This workflow searches for the pressure that brings the lattice parameter b of ZrHfSe2O2 (Pmm2) to 3.95 Å (tolerance 0.01 Å). Each run is an rSCAN calculation in VASP 6.6.1. Calculations can be carried out only at 0, 2, 4, 6 and 8 GPa, so any answer is restricted to these settings.

A first calculation at 0 GPa returns 3.97 Å. Because pressure usually shortens the lattice parameters and the current value is too high, the workflow selects 4 GPa as the next setting. It returns 3.93 Å.

A straight line through the last two runs reaches the target at about 2.0 GPa. The nearest available setting is 2 GPa, which gives 3.95 Å. As this falls within the tolerance, the search is complete after three runs.